# Biaxial strain in the (100) plane required for a target band gap in Na2Zn2O3 (P2_1/c)

For Na2Zn2O3 (P2_1/c), the biaxial strain in the (100) plane that gives a band gap of 1.247 eV within 0.004 eV is determined with PBEsol, using SIESTA. Runs are possible only at the following settings: -3.6, -2.4, -1.2 and 0 %.

A value of 1.192 eV results from the initial run at 0 %. -2.4 % was chosen next and gave 1.248 eV. It was selected because the first run, made at an extreme setting, gave a value that was too low, which leaves only the settings on one side. The target of 1.247 eV is thereby met within the tolerance. No further runs are needed.